Which of 13 crystals that contain gallium has a longitudinal speed of sound of 7.262 km/s, within 0.100 km/s? We calculate the longitudinal speed of sound with MACE-MPA-0 in MACE 0.3.16, one candidate at a time. We start from the mean nearest-neighbour distance of each candidate, which earlier calculations provide. The values are collected below.

| candidate | structure | mean nearest-neighbour distance (Å) |
|---|---|---|
| AlGaInN3 | P3m1 | 1.955 |
| Ga3SbP2 | Imm2 | 2.428 |
| ScAlGa2O6 | P-6m2 | 1.971 |
| YSc4GaN6 | P2/c | 2.222 |
| AlGa5SbAs5 | P3m1 | 2.498 |
| AlGaAu | P4mm | 2.583 |
| LiGaSiO4 | C2/m | 1.748 |
| ScTaGa2 | Pmmm | 2.845 |
| Ba2GaSbO6 | P4/mmm | 2.169 |
| AlGa4As4P | Imm2 | 2.440 |
| Ga2GeS | I-42d | 2.439 |
| Al2Ga2SbP3 | Pm | 2.417 |
| Al2GaAsP2 | Cm | 2.395 |

To choose the next candidate, we use a trend seen in earlier results for crystals that contain gallium: those with a larger mean nearest-neighbour distance mostly have a lower longitudinal speed of sound. We start with AlGaInN3. Its longitudinal speed of sound is 6.897 km/s. Too low. Next is LiGaSiO4, whose mean nearest-neighbour distance is smaller, at 1.748 Å. Its result is 7.280 km/s. We are within the tolerance now, so the search stops here with this crystal after two runs.